## A crystal of the required ionisation energy among films with (11-20) faces

We searched among 12 films with (11-20) faces for one with an ionisation energy of 1.778 eV, within 0.100 eV, calculating the ionisation energy of one candidate at a time with PBE in the unnamed plane-wave code. Each candidate's band gap had been calculated earlier. The values were as follows.

```
candidate              crystal structure                     film  band gap (eV)
GaIn2As3(11-20)                        –  11 Å, As at the surface            0.7
KNaY2F8(11-20)                         –   8 Å, Na at the surface            6.4
Ga5In10Sb4As11(11-20)                  –  11 Å, Sb at the surface            0.6
In5AsP4(11-20)                       R3m                    4.2 Å            1.8
Al5P3N2(11-20)                       R3m                    7.2 Å            1.6
BaSrO2(11-20)                       R-3m                    3.8 Å            1.9
In2CS(11-20)                         R3m                    7.7 Å            0.5
SiGe3(11-20)                         R3m         10.0 Å, H-capped            0.9
Ga2SbAs(11-20)                       R3m                    4.2 Å            1.2
Cs4PBr(11-20)                       R-3m                    6.2 Å            0.2
In2CO(11-20)                         R3m                    3.7 Å            0.4
ZnSe(11-20)                            –   8 Å, Se at the surface            2.1
```

The choice was guided by earlier results for films with (11-20) faces: among them, a larger band gap mostly came with a higher ionisation energy.

1. The search started with In2CO(11-20). Its ionisation energy was 5.030 eV.
2. Being too high, the result led to the choice of Cs4PBr(11-20), a crystal with a smaller band gap of 0.2 eV, which yielded 1.795 eV.

This crystal met the target within the tolerance, and the search ended after two runs.